# The pressure at which SnS2 (CdI2 type) reaches a target minimum direct gap

For SnS2 (CdI2 type), we search for the pressure at which the minimum direct gap equals 1.563 eV within 0.006 eV. All runs use PBE+D3(BJ) in ABINIT. Only 0, 0.5, 1 and 1.5 GPa are available as settings for the runs.

A first run at 0 GPa returns 1.678 eV. We start at the end of the available settings, and the value comes out too high. The remaining settings all lie on one side, so we take 0.5 GPa next and find 1.646 eV.

The linear estimate from the last two runs points to about 1.80 GPa. We run at 1.5 GPa, the closest available setting, and obtain 1.566 eV. That is close enough to the target 1.563 eV, and the search ends. It takes three runs in total.